## Finding the biaxial strain in the (0001) plane that gives Si4SnC5 (R3m) a chosen in-plane stress

This section describes how I searched for the biaxial strain in the (0001) plane at which the in-plane stress of Si4SnC5 (R3m) equals -2.25 GPa within 0.50 GPa, with calculations at the PBE level in VASP 6.6.1. Only -1, -0.5, +0.5 and +1 % can be used as settings.

I started at -1 %, which gives -5.09 GPa.

At this point the result was too low. It is known that more stretching needs more tensile stress, so the next run used +0.5 % and gave 2.38 GPa.

Drawing a straight line through the two most recent results puts the target at roughly -0.43 %. The nearest setting I can use is -0.5 %. It gives -2.49 GPa.

With -2.49 GPa at -0.5 %, the target is met after three runs.